# Finding the pressure that gives Ge2SiN4 (P2_1/m) its wanted lattice parameter b

For Ge2SiN4 (P2_1/m), we search for the pressure that brings the lattice parameter b to 3.047 Å, within 0.003 Å. Each run uses PET-OMat-S in UPET. Only the settings 0, 4, 8 and 12 GPa are available for a run, and the search stays within them.

A first run at 12 GPa returns 2.994 Å. So far the value is too low. We know that pressure usually shortens the lattice parameters. This points to 8 GPa as the next setting, and it yields 3.010 Å. A linear estimate gives about -1.3 GPa. Since 0 GPa is the nearest available setting, we run it and get 3.046 Å. This lies within the tolerance, so the search stops after three runs.